The aim is to find the strain along [110] under uniaxial stress at which the density of TaMoC2 (P4/mmm) comes to 11.77 g/cm³, within 0.02 g/cm³, using PET-MAD-S 1.6 calculations in UPET 0.3.1. The accessible settings are limited to -2, -1, 0, +1 and +2 %, and no intermediate values can be run.

At 0 %, the first run gives 11.64 g/cm³. So far the result is too low, and stretching a crystal usually lowers its density. This points to -2 % as the next setting, which yields 11.80 g/cm³. At -1 %, chosen between -2 % and 0 % because the target lies between their results, the run gives 11.72 g/cm³. No setting meets the tolerance. The target of 11.77 g/cm³ lies between the results for -2 % and -1 %, which are neighbouring settings, but neither result is close enough. The closest is -2 %, with 11.80 g/cm³. A straight line between the two results reaches the target at about -1.6 %.

Listed in the following table are all runs, in the order they were made.

| strain (%) | density (g/cm³) |
|---|---|
| 0 | 11.64 |
| -2 | 11.80 |
| -1 | 11.72 |